Of 9 crystals of space group P6_422, the one whose band gap equals 6.27 eV to within 0.30 eV is to be identified. Calculations are done singly, with r2SCAN using VASP. The candidates and their mean nearest-neighbour distance, as obtained in earlier calculations, are as follows.

| candidate | mean nearest-neighbour distance (Å) |
|---|---|
| MgTe | 2.829 |
| TaRu2 | 2.651 |
| CO2 | 1.387 |
| ZnTe | 2.690 |
| GeO2 | 1.731 |
| TaAl2 | 2.710 |
| WSi2 | 2.564 |
| SiO2 | 1.609 |
| SnO2 | 1.928 |

Earlier results for crystals of space group P6_422 show that those with a larger mean nearest-neighbour distance mostly have a smaller band gap. This trend guides the choice of candidates here.

The first calculation, for MgTe, yielded 2.42 eV. As the value is too low, the search moved to a smaller mean nearest-neighbour distance, choosing SnO2 (1.928 Å). The calculation gave 2.59 eV. The value lies below the target. The next calculation was for CO2, which has a smaller mean nearest-neighbour distance (1.387 Å), and the result was 6.94 eV. The straight line through the two latest results met the target at a mean nearest-neighbour distance of about 1.470 Å, and SiO2, at 1.609 Å, was the nearest candidate left. It gave 6.29 eV. The result matches the target of 6.27 eV, so this is the crystal that was looked for. The search took four runs.